Here the target is a minimum direct gap of 1.08 eV, within 0.05 eV. There are 10 crystals that contain sulfur to choose from. We work through them one at a time with G0W0@PBE in VASP. Before these calculations, each crystal structure had been relaxed with r2SCAN+D3(BJ).

The mean atomic mass of each candidate is known in advance. Here it is.

<table>
<tr><th>candidate</th><th>structure</th><th>mean atomic mass (u)</th></tr>
<tr><td>ZrHfSnS6</td><td>P3m1</td><td>65</td></tr>
<tr><td>ZrS2</td><td>CdI2 type</td><td>52</td></tr>
<tr><td>TiSnS4</td><td>P3m1</td><td>49</td></tr>
<tr><td>ScInS3</td><td>P3m1</td><td>51</td></tr>
<tr><td>ZrSnSe3S</td><td>P3m1</td><td>80</td></tr>
<tr><td>WMoSe3S</td><td>P2_1/m</td><td>91</td></tr>
<tr><td>In2SeS</td><td>P-6m2</td><td>85</td></tr>
<tr><td>Mo2TeSe2S</td><td>Pm</td><td>85</td></tr>
<tr><td>ZrHf2Se3S3</td><td>P3m1</td><td>87</td></tr>
<tr><td>Bi2S3</td><td>R-3m</td><td>103</td></tr>
</table>

Among crystals that contain sulfur, a higher mean atomic mass mostly goes with a smaller minimum direct gap. We use this to choose the next candidate. The first candidate is ZrS2. Its minimum direct gap comes out at 2.45 eV. That is too high. So we pick a crystal with a higher mean atomic mass: Bi2S3, whose mean atomic mass is 103 u. It gives 1.09 eV. That matches 1.08 eV. The search ends after two runs.